Screening crystals that contain manganese by maximum zone-centre phonon frequency without LO shift

Task: among 10 crystals that contain manganese, find one with a maximum zone-centre phonon frequency without LO shift of 510.7 cm⁻¹ to within 10.0 cm⁻¹. Candidates are calculated one after another with PBEsol in VASP.

Each candidate's volume per atom is known from previous calculations and listed below.

| candidate | volume per atom (Å³) |
|---|---|
| MnAlAu2 (Heusler) | 15.58 |
| Mn2SO (P2_1/m) | 13.17 |
| MnRh (CsCl type) | 13.33 |
| MnInH3 (R3m) | 7.98 |
| MnPtSb (half-Heusler) | 19.29 |
| NbMn2Al (Heusler) | 13.02 |
| Li2MnF4 (Cmmm) | 11.18 |
| MnAlNiRh (Pmmm) | 12.62 |
| MnFeNi2 (P4/mmm) | 10.71 |
| MgMnO2 (R-3m) | 10.07 |

Earlier results for crystals that contain manganese show that those with a larger volume per atom mostly have a lower maximum zone-centre phonon frequency without LO shift, which helps pick the next candidate. Run 1 is MnRh, and the maximum zone-centre phonon frequency without LO shift comes out as 233.1 cm⁻¹. Below target. Next is MnFeNi2, with a smaller volume per atom (10.71 Å³). Result: 310.8 cm⁻¹. Too low, so we chose MnInH3, with a smaller volume per atom of 7.98 Å³. It gives 1289.2 cm⁻¹. From a straight line through the last two results, we'd want a volume per atom near 10.15 Å³. MgMnO2 comes nearest (10.07 Å³) and gives 514.6 cm⁻¹. That settles it: this is the crystal we were looking for.